Selecting from crystals of space group I4/mcm by band gap

One candidate at a time, calculations with HSE06@PBE in GPAW determine the band gap until one of 12 crystals of space group I4/mcm gives 10.429 eV within 0.200 eV. A separate method, PBEsol, supplies the relaxed crystal structures used here. For every candidate, the mean atomic mass is already known and appears in the table.

\begin{tabular}{lr}
\hline
candidate & mean atomic mass (u) \\
\hline
SrTe2 & 114.27 \\
KInTe2 & 102.28 \\
NaInSe2 & 73.94 \\
LuTlTe2 & 158.64 \\
CsPbBr3 & 115.96 \\
LuAlO3 & 49.99 \\
NaAlTe2 & 76.29 \\
LiHF2 & 11.49 \\
NaGaTe2 & 86.98 \\
InTlS2 & 95.83 \\
Ba4NaBi3O & 135.03 \\
NaInTe2 & 98.25 \\
\hline
\end{tabular}

For crystals of space group I4/mcm, earlier results link a higher mean atomic mass to a smaller band gap in most cases. The choice of the next candidate follows this trend.

1. The first result, for LuTlTe2, is 1.324 eV.
2. The value is too low, so LuAlO3, with a lower mean atomic mass of 49.99 u, comes next and gives 5.876 eV.
3. Since the value lies below the target, the search picks LiHF2, whose mean atomic mass of 11.49 u is lower. It gives 10.290 eV.

The result for LiHF2, 10.290 eV, matches the target of 10.429 eV, and the search stops after three runs.